We look for a crystal among 13 crystals that contain tin whose band gap is 1.2 eV, to within 0.1 eV. Each candidate is calculated in turn with LAK, using VASP 6.6.1. The geometries were taken from an earlier relaxation with PBE.

For all candidates, the mean atomic mass is known in advance. The values are as follows.

| candidate | mean atomic mass (u) |
|---|---|
| ZrSnO4 (P-4m2) | 45.66 |
| SiGeSn2O8 (P3) | 38.84 |
| ZnCdSn2O6 (R3) | 51.12 |
| Ge6SnC (Pm) | 70.81 |
| Cu3Ag3Sn2 (P4mm) | 93.96 |
| Sr2SnPbO6 (Fm-3m) | 59.71 |
| Cd2SiSnN4 (Pc) | 53.46 |
| Ge2Sn4Te5Se (P3m1) | 111.42 |
| Ni3Cu3Sn2 (Pm) | 75.52 |
| ZnSn3Te3Se (R3m) | 110.41 |
| Si5Ge2Sn (R3m) | 50.55 |
| Zn3SnS4 (P4/mmm) | 55.39 |
| Sr2TaSnO6 (P4/mmm) | 57.09 |

For crystals that contain tin, previous results indicate that the band gap is mostly smaller where the mean atomic mass is higher. This trend is used to choose candidates. The first candidate is ZrSnO4, and its band gap comes out as 2.6 eV. This is too high, so a crystal with a higher mean atomic mass is next: Ni3Cu3Sn2, whose mean atomic mass is 75.52 u. It gives 0.0 eV. From a linear estimate through the last two results, the target lies near a mean atomic mass of 61.74 u. The closest remaining candidate is Sr2SnPbO6, at 59.71 u, which gives 0.5 eV. This is too low, so a crystal with a lower mean atomic mass is next: ZnCdSn2O6, whose mean atomic mass is 51.12 u. It gives 1.9 eV. A straight line through the last two results places the target at a mean atomic mass of about 55.41 u. The closest remaining candidate is Zn3SnS4 (55.39 u), which gives 0.0 eV. The result lies below the target. We therefore move to a lower mean atomic mass and calculate Cd2SiSnN4 (53.46 u), which yields 1.2 eV. Since this is within the tolerance of the target, no further crystals need to be examined.